### Screening crystals that contain sulfur by effective hole mass

We are looking among 14 crystals that contain sulfur for one with an effective hole mass of 1.01 mₑ, give or take 0.03 mₑ. Candidates are calculated one by one with PBE in VASP.

For each candidate, the minimum direct gap from earlier calculations is listed below.

```json
[
  {"candidate": "MgZn3SeS3 (R3m)", "minimum direct gap (eV)": 1.58},
  {"candidate": "Zr2HfTiS8 (P-4m2)", "minimum direct gap (eV)": 0.36},
  {"candidate": "KNaH2S2 (Pm)", "minimum direct gap (eV)": 2.89},
  {"candidate": "LaYS3 (P3m1)", "minimum direct gap (eV)": 2.25},
  {"candidate": "AlGaS3 (R-3)", "minimum direct gap (eV)": 1.54},
  {"candidate": "Cd3PbSe2S2 (Pm)", "minimum direct gap (eV)": 1.32},
  {"candidate": "Zn5TeS4 (I-4m2)", "minimum direct gap (eV)": 1.08},
  {"candidate": "Mg2Zn2SeS3 (P3m1)", "minimum direct gap (eV)": 1.76},
  {"candidate": "Cd2SO4 (P2/c)", "minimum direct gap (eV)": 2.41},
  {"candidate": "BePb4Se4S (I4mm)", "minimum direct gap (eV)": 0.71},
  {"candidate": "Zn3CdTe3S (Pm)", "minimum direct gap (eV)": 0.71},
  {"candidate": "BaLiB3S6 (Cc)", "minimum direct gap (eV)": 2.90},
  {"candidate": "CdS (wurtzite)", "minimum direct gap (eV)": 1.11},
  {"candidate": "LuHS (P4/nmm)", "minimum direct gap (eV)": 0.44}
]
```

Among crystals that contain sulfur, those with a larger minimum direct gap mostly have a larger effective hole mass as well, judging by earlier results. That shapes which candidate we try. The first candidate is Mg2Zn2SeS3, and its effective hole mass comes out at 0.43 mₑ. The result is below target, so a larger minimum direct gap is called for. KNaH2S2 has 2.89 eV and comes out at 1.05 mₑ. That is too high, so we move to a crystal with a smaller minimum direct gap: Cd2SO4, at 2.41 eV. It gives 0.60 mₑ. That wraps up the search. Going by the results so far and the rule we used to guide it, the crystal we want should have a minimum direct gap between 2.41 eV and 2.89 eV, but none of the untried candidates falls in that range. The closest result was KNaH2S2's, at 1.05 mₑ.